Search among crystals of space group Immm for a given band gap

Task: find which of 9 crystals of space group Immm has a band gap of 6.20 eV, within 0.30 eV. The band gap is calculated for one candidate at a time with PBE0@PBE in GPAW 26.7.0. Before these calculations, each structure was relaxed with PBEsol. Candidates and their known mean atomic mass:

<table>
<tr><th>candidate</th><th>mean atomic mass (u)</th></tr>
<tr><td>Rb6TeSe2</td><td>89</td></tr>
<tr><td>Hf2SiSnO8</td><td>53</td></tr>
<tr><td>Ca2ZnF6</td><td>29</td></tr>
<tr><td>Na9SbP2</td><td>33</td></tr>
<tr><td>Ca2MgF6</td><td>24</td></tr>
<tr><td>Si2GeSnO8</td><td>31</td></tr>
<tr><td>ZrHf2SnO8</td><td>58</td></tr>
<tr><td>HfGe3O8</td><td>44</td></tr>
<tr><td>Na9Sb2P</td><td>40</td></tr>
</table>

In earlier results on crystals of space group Immm, mean atomic masses and band gaps mostly move in opposite directions, a higher mean atomic mass going with a smaller band gap. The search relies on this.

1. The first candidate is Si2GeSnO8, with a band gap of 5.14 eV.
2. Next, with a lower mean atomic mass: Ca2MgF6 (24 u), giving 9.80 eV.
3. Linear estimate: mean atomic mass of about 29 u. Nearest remaining candidate: Ca2ZnF6 (29 u), giving 8.41 eV.

After three runs, the search stops with no crystal found. The results and the guiding rule place the required mean atomic mass between 29 u and 31 u. None of the remaining candidates lies there, and the nearest value obtained is 5.14 eV, for Si2GeSnO8.